**Which pressure puts the maximum zone-centre phonon frequency without LO shift of SrSiO3 (cubic perovskite) where we want it**

To find the pressure that brings the maximum zone-centre phonon frequency without LO shift of SrSiO3 (cubic perovskite) to 652.8 cm⁻¹ (within 4.0 cm⁻¹), I ran a series of PBEsol calculations with the unnamed plane-wave code. The settings available are 0, 5, 10 and 15 GPa. No other values can be run.

I started at 0 GPa, which gives 623.1 cm⁻¹.

The first run already used the setting at the end of the range, and the value came out too low. That leaves only the settings on one side to try, so the next run was 5 GPa. It gave 652.9 cm⁻¹.

That is within the tolerance, so the search stops here.